## Finding a target estimated Vickers hardness among crystals of space group Imm2 that contain arsenic

The goal here is to find, among 10 crystals of space group Imm2 that contain arsenic, one with an estimated Vickers hardness of 5.59 GPa, within 0.10 GPa. Candidates were calculated one after another with PET-MAD-S 1.6 in UPET 0.3.1.

Previous calculations already provide the formation energy for all candidates. They are collected in the table.

| candidate | formation energy (eV/atom) |
|---|---|
| AlGa3InAs5 | -0.45 |
| Ga3AsP2 | -0.49 |
| Ga2InAsN2 | -0.22 |
| Al4GaAs2P3 | -0.64 |
| Ga2InSbAs2 | -0.32 |
| Al3AsP2 | -0.69 |
| GaIn2As3 | -0.39 |
| In3As2P | -0.38 |
| In5As3P2 | -0.38 |
| In3AsP2 | -0.38 |

Earlier data on crystals of space group Imm2 that contain arsenic point the way here. Those with a higher formation energy mostly show a lower estimated Vickers hardness. Starting with In3AsP2, the calculated estimated Vickers hardness is 4.20 GPa. Below the target, so the search turns to a lower formation energy. For Ga3AsP2, with a formation energy of -0.49 eV/atom, the result is 6.93 GPa. Drawing a straight line through the two most recent results gives a formation energy of roughly -0.44 eV/atom. Among those left, AlGa3InAs5 (-0.45 eV/atom) is nearest, and its result is 5.57 GPa. This crystal meets the target of 5.59 GPa and is the one we wanted. The search took three runs.